Among 11 films with (100) faces that contain chlorine, one with an electron affinity of 5.7 eV to within 0.1 eV was sought. Candidates were calculated one at a time with PBE in GPAW 26.7.0. For reference, the table below lists the band gap of all candidates, taken from earlier calculations.

```
candidate        crystal structure                     film  band gap (eV)
YClO(100)                   P4/nmm                    9.8 Å          4.210
SrClF(100)                  P4/nmm                    4.2 Å          5.633
Li3AgBrCl3(100)               I4mm                    5.2 Å          3.223
K4NaCl5(100)                  C2/m                   19.1 Å          3.704
TiBrCl(100)                 P4/nmm                   11.5 Å          0.546
Na4AgCl5(100)                 Immm                    8.0 Å          2.515
InAuAsCl(100)               Pmn2_1                    6.1 Å          0.690
Mg2Zn2ClF7(100)                  –  13 Å, Cl at the surface          1.471
Na5I2Cl3(100)                 C2/m                    6.1 Å          3.152
Na3Ag2Cl5(100)                C2/m                   11.5 Å          2.350
Tl2Ag2AsCl(100)             Pmn2_1                    6.9 Å          0.852
```

Since, for films with (100) faces that contain chlorine, a larger band gap has mostly been found together with a smaller electron affinity, this trend served as a guide for the choice.

Calculation starts with YClO(100), which gives 1.7 eV.

Since the value falls short, a candidate with a smaller band gap comes next. That is InAuAsCl(100) (0.690 eV), which gives 5.7 eV.

Hence this crystal is the one being looked for, and no further candidates need to be examined.